Which biaxial strain in the (001) plane brings the mean nearest-neighbour distance of BaSrTi2O6 (P4/mmm) to 2.1396 Å, within 0.0007 Å? Rigid-ion Morse calculations in LAMMPS 22 Jul 2025 are made at several settings to find out. Runs are available only at -2, -1, 0, +1 and +2 %.

The run at 0 % comes first and gives 2.1341 Å.

It is known that stretching a crystal usually moves its atoms apart. The value so far being too low, +2 % was chosen next and gave 2.1394 Å. This lies within the tolerance of the target, so the search ends.